**Search among crystals of three elements for a specified longitudinal speed of sound**

The task is to find, among 13 crystals of three elements, one whose longitudinal speed of sound equals 4.234 km/s within 0.200 km/s. Each candidate is calculated in turn with UPET 0.3.1 at the PET-MAD-S 1.6 level. The table below lists the candidates together with their mean nearest-neighbour distance, as obtained in earlier calculations.

| candidate | structure | mean nearest-neighbour distance (Å) |
|---|---|---|
| Sc2ZnPd | Heusler | 2.86 |
| BeHgS2 | P3m1 | 2.20 |
| ZrSiO | P4/nmm | 2.24 |
| CsPbI3 | Pnma | 3.34 |
| In4TeS3 | C2/m | 2.58 |
| BaSrF4 | R-3m | 2.54 |
| Al4AsP3 | Pmm2 | 2.38 |
| MgCu4S5 | I-4 | 2.26 |
| TiCu4Pt | F-43m | 2.51 |
| Ca3PF3 | Pm-3m | 2.64 |
| Sc2AlN3 | P-3m1 | 2.15 |
| ScTaH2 | Pmmm | 1.93 |
| Mg10GaTl | C2 | 3.09 |

Among crystals of three elements, those with a larger mean nearest-neighbour distance have mostly been found to have a lower longitudinal speed of sound. The choice is guided accordingly.

The first crystal calculated is ScTaH2, with a longitudinal speed of sound of 5.019 km/s. The value exceeds the target. Next, Sc2AlN3 is chosen for its larger mean nearest-neighbour distance (2.15 Å), and 10.049 km/s is obtained. With Sc2AlN3, the distance to the target increases, so the mean nearest-neighbour distance cannot be the only relevant quantity. The search is carried on. Since the result is too high, a larger mean nearest-neighbour distance is required. The candidate CsPbI3 (3.34 Å) gives 2.059 km/s. A straight line through the last two results puts the target at a mean nearest-neighbour distance of about 3.02 Å. Of the candidates left, Mg10GaTl comes nearest, at 3.09 Å. It gives 4.321 km/s. The target, 4.234 km/s, is met by this crystal, which is therefore the one sought.